### Selection of a crystal by effective electron mass from crystals of space group P31m

The search concerns 12 crystals of space group P31m, of which one with an effective electron mass of 0.243 mₑ (within 0.010 mₑ) is wanted. Each effective electron mass is calculated separately with PBEsol in GPAW.

For each candidate, the band gap from earlier calculations is shown in the table.

| candidate | band gap (eV) |
|---|---|
| Zn6Te5S | 1.07 |
| B6PN5 | 3.39 |
| Mg3Hg3SeS5 | 0.69 |
| Al6SbAs3P2 | 1.56 |
| AlB5N6 | 4.92 |
| SiGe5Sn3C9 | 1.12 |
| Al5GaN6 | 3.62 |
| Mg3TeS2 | 2.21 |
| Ca6P3Br2Cl | 1.89 |
| MgZn5O6 | 1.11 |
| Mg5ZnTe6 | 2.15 |
| Al2GaAg3S6 | 1.30 |

Earlier results for crystals of space group P31m indicate that a larger band gap mostly comes with a larger effective electron mass, and the candidates are chosen with this in mind.

As the first candidate, B6PN5 is calculated, and its effective electron mass comes out as 0.401 mₑ. This is too high, so a crystal with a smaller band gap is taken next: Mg3TeS2, with 2.21 eV. It gives 0.239 mₑ. The target value of 0.243 mₑ is reached with this crystal, after two runs in total.